For CrNiPdPt (P2/m), we look for the biaxial strain in the (010) plane at which the maximum atomic spin moment comes to 2.694 μB, allowing a deviation of 0.005 μB. Each run uses PBEsol in Quantum ESPRESSO 7.5. Calculations are available only at the following settings: -1.6, -0.8, 0, +0.8 and +1.6 %.

We begin at 0 % and obtain 2.748 μB. This is too high. With one point we cannot tell which way to go, so a second run is made at -0.8 %. It gives 2.723 μB. From a linear estimate based on the last two results, the target lies near -1.73 %. At -1.6 %, the closest setting, the result is 2.697 μB. Since this result is within the tolerance of the target, no further run is needed.